Matching a target Debye temperature across crystals that contain copper

Which of 11 crystals that contain copper has a Debye temperature of 373 K, within 10 K? We calculate the Debye temperature one candidate at a time with PBEsol in GPAW.

The table lists the mean atomic mass of each candidate, which is already known.

```
candidate   structure  mean atomic mass (u)
Ta2CuW         P4/mmm                 152.3
ZnInCdCuS4        I-4                  60.5
GaCuHg2Te4        I-4                 130.6
LuCoCuP2        I-4m2                  71.9
K3Cu3Sb2         R-3m                  68.9
Cu3Rh            Cmmm                  73.4
LiBeCuIr        F-43m                  67.9
SrCuO2         P4/mmm                  45.8
CuIr2          I4/mcm                 149.3
ZrCu2WO6          R-3                  49.8
TaCu3As2I2       Cmm2                  96.9
```

Earlier results for crystals that contain copper show that those with a higher mean atomic mass mostly have a lower Debye temperature. We use this to guide the choice.

1. We start with ZrCu2WO6, which gives 396 K.
2. Since the value is too high, we try LiBeCuIr, which has a higher mean atomic mass (67.9 u). It gives 390 K.
3. A straight line through the last two results puts the target at a mean atomic mass of about 119.2 u. Of the crystals left, GaCuHg2Te4 comes nearest, with 130.6 u. It gives 175 K.
4. Fitting a straight line to the last two results gives about 72.9 u for the mean atomic mass. The closest candidate left is Cu3Rh (73.4 u), which yields 377 K.

This crystal meets the target of 373 K, so the search ends after four runs.